This search looks for the strain along [111] under uniaxial stress that brings the density of Zn8Ag5 (I-43m) to 8.931 g/cm³ within 0.010 g/cm³. All runs use PBEsol in VASP 6.6.1. Runs are possible only at the following settings: -3, -1.5, 0, +1.5 and +3 %.

At 0 %, the first result is 8.983 g/cm³. So far the result is too high. It is known that stretching a crystal usually lowers its density. Following this, the search moves to +3 % and obtains 8.897 g/cm³. Following a linear estimate from the last two results, the target lies near +1.8 %, so the next run is at +1.5 %. It gives 8.953 g/cm³. No available setting gives a result within the tolerance. The target 8.931 g/cm³ falls between the results for +1.5 % and +3 %, two neighbours, and +1.5 % comes closest at 8.953 g/cm³. Interpolating in a straight line gives about +2.1 %.

Below, the runs described in this report are given in the order in which they were performed.

| strain (%) | density (g/cm³) |
|---|---|
| 0 | 8.983 |
| 3 | 8.897 |
| 1.5 | 8.953 |